The density of 13 crystals that contain oxygen is calculated one candidate at a time, with PBE+U in GPAW 26.7.0, until one reaches 5.284 g/cm³ within 0.200 g/cm³.

For all candidates the mean atomic mass is known and listed below.

| candidate | structure | mean atomic mass (u) |
|---|---|---|
| TaSbO5 | Pm | 54.67 |
| CuWO3 | cubic perovskite | 59.08 |
| CoO | rock salt | 37.47 |
| MgO | wurtzite | 20.15 |
| NaCuO | P4/mmm | 34.18 |
| NiO | rock salt | 37.35 |
| NaCoO2 | R-3m | 28.48 |
| Ni3O4 | Fd-3m | 34.30 |
| CaO | rock salt | 28.04 |
| AlAuO2 | R-3m | 63.99 |
| Ti2GeO | Cmmm | 46.09 |
| MnSnO4 | Cmmm | 39.61 |
| AlGaHg2O4 | P-3m1 | 70.24 |

Among crystals that contain oxygen, those with a higher mean atomic mass have mostly had a higher density in earlier results, and the search uses this.

1. NaCoO2 is calculated first and gives 4.868 g/cm³.
2. The value falls short of the target, so the next candidate has a higher mean atomic mass. NaCuO, at 34.18 u, gives 3.874 g/cm³.
3. The rule of thumb fails for NaCuO, whose result lies further from the target. The mean atomic mass is not the only factor. Since the result is too low, we choose Ti2GeO, whose mean atomic mass of 46.09 u is higher. The calculation gives 5.212 g/cm³.

This meets the target within the tolerance, so the search ends here with this crystal.